Share of Al replaced by Ga as a control on the lattice parameter a of AlAgS2 (P3m1)

This search targets a lattice parameter a of 3.514 Å, within 0.002 Å, for AlAgS2 (P3m1). The variable is the share of Al replaced by Ga, and PBEsol calculations in the unnamed plane-wave code supply each value. We restrict the runs to 0, 33.3, 66.7 and 100 %, and no intermediate settings are computed.

We begin at 66.7 % and obtain 3.530 Å. We need a second point to find the direction, as the result is too high. At 100 %, the calculation yields 3.545 Å.

A linear estimate places the target at about 31 %. Taking the nearest available setting, 33.3 %, we obtain 3.513 Å. With this result inside the tolerance, the search concludes.